Target for this search: a shear modulus of 22.4 GPa, within 4.0 GPa, among 10 crystals of space group I4mm. Candidates are calculated in turn with PET-OMat-S in UPET. Each candidate's mean nearest-neighbour distance, taken from earlier calculations, appears in the following table.

| candidate | mean nearest-neighbour distance (Å) |
|---|---|
| HfPdBi | 2.9108 |
| SrZn3Ga | 2.7501 |
| Al2NiAgRu | 2.5620 |
| WMoN2 | 2.0874 |
| CoNiPd | 2.5077 |
| Li4Fe4SbAsP2 | 2.4132 |
| Hf2Ti2NbN5 | 2.1774 |
| NbNiWSi6 | 2.4610 |
| Ta3NbGe4Bi2Sb2 | 2.7993 |
| VW2Si5Ge | 2.5945 |

For crystals of space group I4mm, earlier results indicate that shear modulus mostly falls where mean nearest-neighbour distance is larger. The search uses this to pick candidates. For the first candidate, Hf2Ti2NbN5, the shear modulus comes out at 126.5 GPa. Since the result is above the target, SrZn3Ga is chosen next for its larger mean nearest-neighbour distance of 2.7501 Å. Its result is 19.2 GPa. With this result the crystal that was looked for has been found.